We searched 8 crystals of space group Imm2 for a formation energy of -1.1728 eV/atom within 0.0900 eV/atom, running r2SCAN in the unnamed code on one candidate at a time.

The known mean atomic mass of all candidates is given below.

| candidate | mean atomic mass (u) |
|---|---|
| Eu2MnCrBi4 | 155.85 |
| Ga5AsP3N | 53.05 |
| Al5AsP3N | 31.68 |
| HfNb3O8 | 48.77 |
| ZrHfSi2SeS | 72.82 |
| SrHfGa2O6 | 50.16 |
| Zn3Hg2Se5 | 99.22 |
| In5AsP3N | 75.60 |

We relied on a trend seen earlier for crystals of space group Imm2, where those with a higher mean atomic mass mostly also had a higher formation energy. We started with Zn3Hg2Se5, which gave -0.5983 eV/atom. To bring the value down, we picked In5AsP3N, with a lower mean atomic mass of 75.60 u, and obtained -0.2292 eV/atom. In5AsP3N did not follow the rule of thumb, and its result moved away from the target. The mean atomic mass was clearly not all that mattered, and we kept going. Since the result was too high, we chose SrHfGa2O6, with a lower mean atomic mass of 50.16 u. It gave -2.7068 eV/atom. A linear estimate from the last two results gave a mean atomic mass of about 65.91 u. The closest remaining candidate was ZrHfSi2SeS (72.82 u), which gave -1.2248 eV/atom. With this result the crystal was identified, and the search was complete.